**Pressure required for a target density of Pb2SeS (R-3m)**

Calculations with PBEsol in Quantum ESPRESSO 7.5 determine the pressure at which the density of Pb2SeS (R-3m) comes to 8.234 g/cm³, within 0.010 g/cm³. Calculations are available only at 0, 0.5, 1 and 2 GPa.

At 2 GPa, the first result is 8.359 g/cm³.

The value so far is too high. Since pressure raises the density, the next setting is 0.5 GPa, which gives 8.159 g/cm³.

By a straight line through the last two results, the target lies at about 1.06 GPa. Run at the nearest setting, 1 GPa: 8.229 g/cm³.

This meets the target within the tolerance, and no further runs are needed.